**The density of crystals that contain niobium compared with a target value**

Among 9 crystals that contain niobium, the question is which has a density of 6.335 g/cm³, within 0.090 g/cm³. To answer it, candidates are calculated in turn with MS-PBEl in VASP. The mean atomic mass of each candidate is already known and is listed in the table below.

```
candidate,structure,mean atomic mass (u)
NbB2,P6/mmm,38
ZrNbN2,P-6m2,53
NbGaN2,P3m1,48
Sc2TaNbO8,Immm,41
NbAl3,I4/mmm,43
Nb2Co2SiGe,P-4m2,67
NbS,rock salt,62
TaNbB2,P4/mmm,74
NbO2,Pa-3,42
```

Within crystals that contain niobium, the density has mostly been higher where the mean atomic mass is higher, according to earlier results. This rule, limited to crystals that contain niobium, steers the choice of candidates.

The first calculation, for Sc2TaNbO8, gives a density of 5.599 g/cm³.

The result falls short, and the next choice is NbGaN2, whose mean atomic mass of 48 u is higher. It yields 6.308 g/cm³.

This crystal is the one that was looked for, so the search ends here.